### A prescribed mean nearest-neighbour distance for WSi2 (I4/mmm) and the pressure required to reach it

For WSi2 (I4/mmm), the pressure is sought at which the mean nearest-neighbour distance amounts to 2.5820 Å, with a tolerance of 0.0020 Å. Calculations with PBE in SIESTA 5.4.2 serve to find it. The settings open to calculation are restricted to 0, 4, 8, 12 and 16 GPa.

A first calculation is made at 0 GPa, giving 2.6224 Å.

The value obtained so far is too high. Since pressure usually brings the atoms closer together, the next run is made at 8 GPa, which gives 2.6012 Å.

From a straight line through the two most recent results, the target is expected at about 15.2 GPa. At 16 GPa, the closest setting available, 2.5815 Å is obtained.

This is within the tolerance, and the search ends.